I want to find which of 10 crystals of space group I4/mmm has a density of 8.792 g/cm³, within 0.200 g/cm³. I calculate the density for one candidate at a time with rSCAN in VASP 6.6.1.

Known beforehand for all candidates: the mean atomic mass, as follows.

```
candidate  mean atomic mass (u)
TiNb2N3                      46
Zr2Hf3O10                    59
Sc2SeO2                      40
Sc2SO2                       31
AlO                          21
Sc2TeO2                      50
LuPd2Si2                     89
HfCo2Si2                     71
Al3In                        49
BaC2                         54
```

I go by a trend among crystals of space group I4/mmm: a higher mean atomic mass usually comes with a higher density.

Candidate 1 is Sc2TeO2. Result: 5.104 g/cm³.

That falls short, so I went to a higher mean atomic mass with LuPd2Si2 (89 u): 8.916 g/cm³.

That matches 8.792 g/cm³ within tolerance, so I have my crystal.